This search looks for the pressure at which the density of NbAl6W (P4/mmm) equals 6.111 g/cm³ within 0.030 g/cm³. Each run is an r2SCAN+SOC calculation in the unnamed code. The available settings are 0, 4, 8, 12 and 16 GPa. I cannot run the calculation at any other value.

I start at 0 GPa, which gives 5.947 g/cm³. At this point the result was too low. It is known that pressure raises the density, so the next run used 8 GPa and gave 6.249 g/cm³.

A linear estimate from the last two runs puts the target near 4.3 GPa, so I run at 4 GPa, the closest setting available. It gives 6.104 g/cm³. This result is close enough to the target of 6.111 g/cm³, and I end the search after three runs.

I collect all of the runs in the following table, in the order in which they were made.

```
pressure (GPa)  density (g/cm³)
0                         5.947
8                         6.249
4                         6.104
```